Dependence of the band gap of InS (Pnnm) on the share of In replaced by Ga

For InS (Pnnm), the share of In replaced by Ga is varied until the calculated band gap equals 1.967 eV within 0.060 eV. All runs use G0W0@PBE in VASP 6.6.1. All structures had first been relaxed using PBEsol, and these calculations start from the relaxed geometries. Calculations are available only at the settings 0, 25, 50, 75 and 100 %.

The initial run is made at 25 % and gives 1.844 eV. A second point is needed, as the value is too low but one run cannot show which way to go. At 0 %, the result is 1.533 eV. The last step went in the wrong direction, so the next run is made on the other side, at 50 %. It gives 2.156 eV. Although the target of 1.967 eV lies between the results for 25 % and 50 %, which are adjacent settings, neither result is within the tolerance. Of the two, 25 % comes closest, giving 1.844 eV. Interpolating linearly between them, the target would be reached at about 35 %.